This part searches for a value of the share of I replaced by Cl that brings the density of Ag5PS4I2 (Amm2) to 5.441 g/cm³. Results within 0.030 g/cm³ count as a match. The method is PET-MAD-S 1.6, and the program is UPET. Runs are possible only at the following settings: 0, 25, 50, 75 and 100 %.

A first run is made at 75 %. It gives 5.102 g/cm³. So far the value is too low. A single run cannot show the direction. The next run is at 50 %. It gives 5.230 g/cm³. Following a straight line through the last two points, the target lies near 9 %. The next run is therefore at 0 %. It gives 5.460 g/cm³. The target of 5.441 g/cm³ is met within the tolerance. The search took three runs.